### Selecting from crystals that contain oxygen by band gap

The search covers 13 crystals that contain oxygen. Sought: a band gap of 4.66 eV within 0.20 eV, calculated with revPBE+D3 in SIESTA 5.4.2, one candidate per run. Volume per atom of each candidate, from earlier calculations:

```
candidate     structure  volume per atom (Å³)
MgSiO3              R32                   8.9
Al4GeO8            C2/m                  10.1
ZnCdO2            P-4m2                  14.6
Na2CO3             C2/m                  12.1
ZnSnO2           P4/nmm                  14.7
SnO2             rutile                  12.8
ZnO            wurtzite                  12.4
CdSnO2           P4/nmm                  16.2
Na2O       antifluorite                  14.8
MgZnO2              R3m                  12.4
Cu2O              Pn-3m                  13.3
In4GeO8            C2/m                  13.7
AlGaO3              R3c                   9.3
```

Earlier results for crystals that contain oxygen show that a larger volume per atom mostly goes with a smaller band gap. This guides the choice of the next candidate.

For CdSnO2, calculated first, the result is 1.19 eV. Being below the target, this result points to a crystal with a smaller volume per atom. Na2CO3, whose volume per atom is 12.1 Å³, gives 4.16 eV. A smaller volume per atom should raise the result. Candidate Al4GeO8 (10.1 Å³) gives 3.69 eV. Contrary to the expected trend, Al4GeO8 ends up further from the target. The volume per atom does not account for everything. Since the value is below the target, MgSiO3 follows, with its smaller volume per atom of 8.9 Å³. It gives 4.75 eV. That matches the target within tolerance. The search ends with this crystal.